## Adjusting pressure to reach a set density for ErGa3 (Cu3Au type)

This section looks for the pressure at which the density of ErGa3 (Cu3Au type) is 9.7 g/cm³, within 0.1 g/cm³. All runs use PBEsol in the unnamed code. Calculations can be carried out only at the following settings: 0, 5, 10 and 15 GPa.

At 0 GPa, the first run gives 8.7 g/cm³. At this stage the value is too low. Given that pressure raises the density, 5 GPa is the setting to try next, and it gives 9.2 g/cm³. From a linear estimate through the last two runs, the target lies near 10.0 GPa. The run at 10 GPa, the closest available, gives 9.7 g/cm³. This meets the target of 9.7 g/cm³ within the tolerance, and no further runs are needed after three runs.

In order of execution, the runs discussed so far are summarized below.

```
pressure (GPa)  density (g/cm³)
0                           8.7
5                           9.2
10                          9.7
```